### Screening of crystals of space group P-6m2 for a chosen maximum zone-centre phonon frequency without LO shift

The question is which of 11 crystals of space group P-6m2 has a maximum zone-centre phonon frequency without LO shift of 533.35 cm⁻¹, within 10.00 cm⁻¹. The maximum zone-centre phonon frequency without LO shift is calculated with PET-OMat-S in UPET 0.3.1, one candidate at a time.

Known values of the volume per atom from earlier calculations are listed for all candidates.

```
candidate	volume per atom (Å³)
Mg2SbBr	30.65
GaIn5N6	14.75
V2CuAuS4	16.65
Al3Ru3W2	14.68
Ti7Nb2	17.49
TaCrN2	9.71
NiAg3	16.03
Cu2AgSb	18.21
NbRuN2	10.72
Ta2W3N5	10.62
AgSn3	25.33
```

Earlier results cover crystals of space group P-6m2. Within this group, the maximum zone-centre phonon frequency without LO shift is mostly lower when the volume per atom is larger. This trend guides the next choice.

First, TaCrN2 is tried. Its maximum zone-centre phonon frequency without LO shift is 663.64 cm⁻¹. The last result is too high. A crystal with a larger volume per atom is next. This is GaIn5N6, with a volume per atom of 14.75 Å³. It gives 527.59 cm⁻¹. Its value meets the target of 533.35 cm⁻¹ within the tolerance. The search stops with this crystal.